Adjusting the strain along [111] under uniaxial stress to set the uniaxial stress of MnAl (CsCl type)

The aim was to find the strain along [111] under uniaxial stress that brings the uniaxial stress of MnAl (CsCl type) to 1.8 GPa, within a tolerance of 0.4 GPa, on the basis of PBEsol calculations carried out in VASP. Runs can be carried out only at -1.5, -0.75, +0.75 and +1.5 %, with no intermediate settings.

Starting at +1.5 %, we obtain 3.9 GPa.

So far the value is too high. It is known that more stretching needs more tensile stress, and the search therefore continues with +0.75 %, for which we obtain 2.0 GPa. Since this is within the tolerance, the search is complete after two runs.